# Searching among chlorine-doped crystals that contain oxygen for a target change in volume per atom

The task is to find, among 11 chlorine-doped crystals that contain oxygen, a crystal whose change in volume per atom is 2.793 %, within 0.060 %. Each candidate is calculated in turn with HSE06 as implemented in the unnamed code.

The table below lists the distance to the site's neighbours of the candidates, as obtained in earlier calculations.

```
candidate,crystal structure,defect,mean distance to neighbours (Å)
BaLa2PdO5,P4/mbm,"Cl-doped, cell of 36 atoms",2.3314
KNbO3,Amm2,"Cl-doped, cell of 40 atoms",2.5261
Ba3SrTa2O9,P6_3/m,"Cl-doped, cell of 30 atoms",3.0650
Ba2LaRuO6,P-1,"Cl-doped, cell of 40 atoms",2.4129
BaRuO3,P6_3/mmc,"Cl-doped, cell of 30 atoms",2.3249
Ba3TiTa2O9,P-3m1,"Cl-doped, cell of 45 atoms",2.4027
La2CuO4,I4/mmm,"Cl-doped, cell of 35 atoms",2.6900
CaTiGeO5,C2/c,"Cl-doped, cell of 32 atoms",2.1765
Sr2RuO4,I4/mmm,"Cl-doped, cell of 35 atoms",2.4287
SrTiO3,I4/mcm,"Cl-doped, cell of 40 atoms",2.3039
Zr4O,R-3,"Cl-doped, cell of 30 atoms",2.4493
```

Among chlorine-doped crystals that contain oxygen, a larger distance to the site's neighbours has mostly gone together with a smaller change in volume per atom in earlier results, and the choice of candidates is guided by this.

The search begins with Cl-doped Ba2LaRuO6. Its change in volume per atom is 1.922 %.

The value falls short of the target, so we turn to a smaller distance to the site's neighbours and calculate Cl-doped CaTiGeO5 (2.1765 Å), which yields 3.948 %.

The last two results define a straight line that reaches the target at a distance to the site's neighbours of about 2.3113 Å. The nearest candidate still available is Cl-doped SrTiO3, with 2.3039 Å, and its result is 3.576 %.

The value exceeds the target, so we turn to a larger distance to the site's neighbours and calculate Cl-doped Ba3TiTa2O9 (2.4027 Å), which yields 2.793 %.

No further crystals need to be examined, since this one meets the target within the tolerance.